Selection of a crystal by formation energy from crystals of space group P6_222

Target: a formation energy of -3.04 eV/atom, within 0.10 eV/atom, among 8 crystals of space group P6_222. Each candidate is calculated in turn with PBE in VASP 6.6.1. Earlier calculations provide the mean nearest-neighbour distances below for the candidates.

```
candidate	mean nearest-neighbour distance (Å)
TiO2	1.822
LaAl2P	2.656
Mg2Ni	2.645
SiS2	2.156
LaMg2B	2.550
SiO2	1.623
LaPt2B	2.374
SiSe2	2.325
```

In crystals of space group P6_222, earlier results link a larger mean nearest-neighbour distance mostly to a higher formation energy. This trend guides which candidate comes next.

1. The search begins with LaAl2P, at -0.44 eV/atom.
2. The value is above the target. A candidate with a smaller mean nearest-neighbour distance, TiO2 at 1.822 Å, gives -3.03 eV/atom.

At -3.03 eV/atom, TiO2 reaches the target of -3.04 eV/atom. In total, two runs were needed.